Among 13 crystals of space group P4/mmm, which one has a density equal to 8.006 g/cm³, to within 0.300 g/cm³? We answer this by calculating the density of candidates in turn, using PBEsol in Quantum ESPRESSO. The table lists the candidates together with their mean atomic masses, which are already known.

| candidate | mean atomic mass (u) |
|---|---|
| NbRu | 97.0 |
| CuPbPF | 80.2 |
| VPbSeO2 | 73.8 |
| CaZrAl2O6 | 28.1 |
| V2InAgO6 | 42.1 |
| Ti2CuPt | 88.6 |
| Sr2HfSnO6 | 56.8 |
| Sr2SeS | 71.6 |
| Cs2NaSbCl6 | 62.3 |
| PdRh | 104.7 |
| AgRu | 104.5 |
| Ba2TiTaO6 | 59.9 |
| MgHgTeSe | 107.9 |

For crystals of space group P4/mmm, earlier results indicate that the density is mostly higher where the mean atomic mass is higher. We let this steer the search.

We begin with Sr2HfSnO6, and its density is found to be 6.960 g/cm³. The target has not been reached, and so the next choice is Sr2SeS, with a higher mean atomic mass (71.6 u). This gives 4.217 g/cm³. The value for Sr2SeS lies further from the target than before. The mean atomic mass is evidently not all that counts, and we proceed. Since the value is too low, we choose PdRh, with a higher mean atomic mass of 104.7 u, and obtain 12.362 g/cm³. A linear estimate from the last two results points to a mean atomic mass of roughly 87.0 u. Among those not yet tried, Ti2CuPt lies nearest with 88.6 u, and we obtain 10.058 g/cm³. A straight line through the last two results puts the target at a mean atomic mass of about 74.3 u. Of the candidates left, VPbSeO2 (73.8 u) comes nearest, and it gives 7.954 g/cm³. This crystal is therefore the one we wanted, found after five runs.